The task is to determine the strain along [0001] under uniaxial stress that brings the density of Ti2CN (P3m1) to 5.14 g/cm³ within 0.01 g/cm³. All runs use PBE in GPAW. Calculations can be carried out for -2.4, -1.2, 0, +1.2 and +2.4 % only, and at no other setting.

At 0 %, the first result is 5.10 g/cm³. Value so far: too low. Known behaviour: stretching a crystal usually lowers its density. Next setting: −1.2 %, result 5.14 g/cm³. The target of 5.14 g/cm³ is met within tolerance, and the search stops here.